## Searching over the share of Sb replaced by As for a wanted shear modulus in Al3GaSb4 (P-43m)

The question is at what share of Sb replaced by As the shear modulus of Al3GaSb4 (P-43m) equals 28.6 GPa, give or take 0.4 GPa. Each run is a PET-OMAD-S calculation in UPET. The choice is limited to 0, 25, 50, 75 and 100 %. Settings in between can't be run.

The search begins at 75 %, with a result of 34.2 GPa. That is too high. One run alone does not tell which way to go, so the next is at 25 %. It gives 30.1 GPa. Going by a straight line through the last two results, the target should be near 7 %. At 0 %, the nearest setting, we get 28.6 GPa. That matches 28.6 GPa within the tolerance, so no more runs are needed.